Among 15 point defects in crystals that contain selenium, the aim was a change in volume per atom of -1.752 % to within 0.100 %. Each candidate was calculated in turn with rev-vdW-DF2 in VASP 6.6.1.

Each candidate's distance to the site's neighbours, taken from earlier calculations, is given in the table.

```
candidate	crystal structure	defect	mean distance to neighbours (Å)
Hf3SeS5	P3m1	Zr-doped, cell of 36 atoms	2.619
NbWSe4	P-6m2	P-doped, cell of 24 atoms	2.426
TaMoTe2Se2	P3m1	Bi-doped, cell of 24 atoms	2.950
HfReSe2S2	P-6m2	Br-doped, +2.4% biaxial strain in the (0001) plane, cell of 24 atoms	2.771
AlSe	P-6m2	P-doped, cell of 32 atoms	2.332
TaWSe4	P-3m1	As-doped, cell of 36 atoms	2.584
Mo4Te7Se	P3m1	W-doped, cell of 36 atoms	2.731
W3MoSe5S3	P3m1	Cl-doped, cell of 36 atoms	2.509
WMoTe3Se	P-3m1	Bi-doped, cell of 36 atoms	2.884
BiSb3Te5Se	R3m	Ti-doped, cell of 30 atoms	2.852
WMoTeSe3	P3m1	Ta-doped, cell of 24 atoms	2.663
NbWTe2Se2	P-6m2	Ta-doped, cell of 24 atoms	2.793
HfSe2	CdI2 type	11.1% Ga	2.648
W4Te7Se	Pm	Mo-doped, cell of 24 atoms	2.684
PtSn2SeS5	P3m1	Rh-doped, cell of 36 atoms	2.398
```

Earlier results for point defects in crystals that contain selenium showed that those with a larger distance to the site's neighbours mostly had a larger change in volume per atom, and this guided the choice.

1. The first candidate was Bi-doped WMoTe3Se, with a change in volume per atom of -0.025 %.
2. To bring the value down, we picked Ta-doped WMoTeSe3, with a smaller distance to the site's neighbours of 2.663 Å, and obtained 0.592 %.
3. The step to Ta-doped WMoTeSe3 led away from the target, against expectation, so the distance to the site's neighbours did not tell the whole story. The search continued. Since the result was too high, we chose Rh-doped PtSn2SeS5, with a smaller distance to the site's neighbours of 2.398 Å. It gave -1.811 %.

That matched the target of -1.752 %, so the search stopped after three runs.